## Searching among crystals of space group Cc for a target band gap

We search 13 crystals of space group Cc for one whose band gap equals 0.43 eV within 0.06 eV. Each candidate requires a calculation with PBEsol, carried out in GPAW 26.7.0.

The formation energy of each candidate is known from earlier calculations and is listed in the following table.

```
candidate,formation energy (eV/atom)
AlAgSeS,-0.66
TaNbP2,-1.07
Sr2SeSO2,-1.76
Al3As2P,-0.48
Cd4SiS6,-0.66
Cd4Te3Se,-0.41
AlTlAsP,-0.17
AlIn2Sb3,-0.10
CuGe2As3,-0.01
GeCO4,-1.30
Cu2GeSe3,-0.23
SiGeP2O,-0.59
Zn3CdHgTe5,-0.34
```

Since earlier results for crystals of space group Cc show that a higher formation energy mostly comes with a smaller band gap, the candidates are chosen with this in mind.

For Cu2GeSe3, taken first, the result is 0.00 eV.

Too low. We move to a lower formation energy and take Cd4Te3Se, whose formation energy is -0.41 eV/atom. The result is 0.48 eV.

The result falls within the tolerance, and the search among the crystals stops here after two runs.